I searched for the biaxial strain in the (001) plane at which the density of ZnGeN2 (Pna2_1) comes to 6.221 g/cm³, with a tolerance of 0.030 g/cm³, running PBEsol in Quantum ESPRESSO. For this I'm restricted to runs at -3, -1.5, 0, +1.5 and +3 %.

I started at 0 % and got 6.094 g/cm³. At this point the value is too low. Since stretching a crystal usually lowers its density, I moved to -3 %, which gave 6.377 g/cm³. A linear estimate from the last two runs gives roughly -1.3 %, so the next run was at -1.5 %, the closest I can do, with 6.232 g/cm³. Since this is within the tolerance, I ended the search here.